The mean nearest-neighbour distance of Ga4SbAs2P3 (Cm) as a function of biaxial strain in the (001) plane

My aim in this section is to find the biaxial strain in the (001) plane at which Ga4SbAs2P3 (Cm) attains a mean nearest-neighbour distance of 2.465 Å, to within 0.001 Å. The calculations were done with GFN1-xTB, using tblite. The available data are limited to the settings -2, -1, 0, +1 and +2 %.

At 0 %, the starting point, the result is 2.454 Å. It is known that stretching a crystal usually moves its atoms apart. With the current value too low, this points me towards +1 %, where the result is 2.459 Å. On a linear estimate from the last two runs, the target lies at about +2.2 %. The next run was therefore at +2 %, which is as close as the settings allow, and it gives 2.465 Å. That is close enough to 2.465 Å, and the search is complete.